Among 9 crystals that contain germanium, we look for one whose maximum zone-centre phonon frequency without LO shift is 357 cm⁻¹, allowing 30 cm⁻¹. Each candidate's maximum zone-centre phonon frequency without LO shift is calculated in turn using PBEsol in the unnamed code.

Earlier calculations provide the mean nearest-neighbour distance for each of the candidates, which we collect in the table below.

```
candidate,structure,mean nearest-neighbour distance (Å)
WMoSi2Ge2,Amm2,2.6246
HfMnIrGe,F-43m,2.6543
SiGe5N8,Pm,1.8070
Sc2GeTe4,I-4m2,2.8814
Ge2CO6,C2,1.5468
GeSn3O8,Pmmm,1.9963
SrAgGe3,I4mm,2.7425
TiVGe,P-62m,2.5341
Si7Ge4C,Cm,2.2283
```

Since earlier results for crystals that contain germanium show that a larger mean nearest-neighbour distance mostly comes with a lower maximum zone-centre phonon frequency without LO shift, we choose the next candidate with this in mind. Beginning with Ge2CO6, we find a maximum zone-centre phonon frequency without LO shift of 1043 cm⁻¹. The value is too high. A larger mean nearest-neighbour distance should help, so we take TiVGe, whose mean nearest-neighbour distance is 2.5341 Å, and obtain 365 cm⁻¹. We have therefore found the crystal in question and can stop here.